### Which biaxial strain in the (010) plane gives LaSO (Cmce) the density we want?

Using PET-OMAD-S in UPET, I look for the biaxial strain in the (010) plane at which the density of LaSO (Cmce) equals 5.60 g/cm³, within 0.01 g/cm³. For this exercise, runs are possible at -3.6, -2.4, -1.2 and 0 % only.

I begin with 0 %, which yields 5.39 g/cm³. The value so far is too low. Since stretching a crystal usually lowers its density, I know which side to search on, and I try -2.4 % next. It gives 5.52 g/cm³. By a straight line through the two most recent points, the target lies at about -3.9 %. At -3.6 %, the closest setting I can use, I get 5.60 g/cm³. With 5.60 g/cm³ at -3.6 %, I have reached 5.60 g/cm³ within the tolerance, after three runs.

Here are all of these runs in one table, in the order I carried them out.

| strain (%) | density (g/cm³) |
|---|---|
| 0 | 5.39 |
| -2.4 | 5.52 |
| -3.6 | 5.60 |